Goal: the biaxial strain in the (0001) plane that brings the mean nearest-neighbour distance of MgZn3O4 (P3m1) to 1.9615 Å, within 0.0010 Å. Each run is a calculation with PET-OMAD-S in UPET. Runs are possible only at the following settings: -2, -1, 0, +1 and +2 %.

Starting at +1 %, the calculation gives 1.9793 Å. The value so far is too high. Since stretching a crystal usually moves its atoms apart, the next run moves to 0 %, which gives 1.9717 Å.

A straight line through the last two runs reaches the target at about -1.3 %. The nearest available setting is -1 %, which gives 1.9641 Å. The value changed the right way but not enough, so I go on to -2 %, which gives 1.9578 Å. Between -2 % and -1 % the result passes the target of 1.9615 Å, but neither of these two neighbouring settings lands within the tolerance. The nearest result is 1.9641 Å, from -1 %. A straight-line estimate puts the target at about -1.4 %.